Screening crystals that contain copper for a given value of minimum direct gap

Which of 12 crystals that contain copper has a minimum direct gap of 1.805 eV, within 0.100 eV? The minimum direct gap is calculated with HSE06 in VASP, one candidate at a time.

Values of the volume per atom for all candidates come from earlier calculations and are shown here.

\begin{tabular}{lr}
\hline
candidate & volume per atom (Å³) \\
\hline
InCuSi2O6 (R3) & 9.7 \\
In2CuAsSe2 (I-4m2) & 25.9 \\
Cu2S (Pn-3m) & 20.4 \\
Ga2CuAgSe4 (I-4) & 23.6 \\
GaCuS2 (I-42d) & 18.9 \\
Al2CuAuSe4 (I-4) & 23.0 \\
CaCu2GeSe2S2 (C2) & 22.4 \\
CuCSN (P6\_3mc) & 17.9 \\
AlCd2CuTe4 (I-42m) & 31.4 \\
AlCuO2 (P6\_3/mmc) & 10.0 \\
Cu2ZnSnSe4 (I-4) & 23.4 \\
Cu2SiSeS2 (Imm2) & 18.9 \\
\hline
\end{tabular}

Since earlier results for crystals that contain copper show that those with a larger volume per atom mostly have a smaller minimum direct gap, the volume per atom of each candidate offered a guide to where its minimum direct gap would lie. Starting with CuCSN, the calculation gives 3.555 eV. With the value too high, a candidate with a larger volume per atom follows. In2CuAsSe2, whose volume per atom is 25.9 Å³, gives 0.542 eV. A straight line through the last two results puts the target at a volume per atom of about 22.5 Å³. Of the candidates left, CaCu2GeSe2S2 comes nearest (22.4 Å³), and it gives 2.260 eV. The last two results, joined by a straight line, point to a volume per atom of about 23.3 Å³. Running Cu2ZnSnSe4 (23.4 Å³), the nearest remaining, gives 0.901 eV. With the value too low, a candidate with a smaller volume per atom follows. Al2CuAuSe4, whose volume per atom is 23.0 Å³, gives 1.773 eV. With this, the search has found the crystal it was looking for after five runs.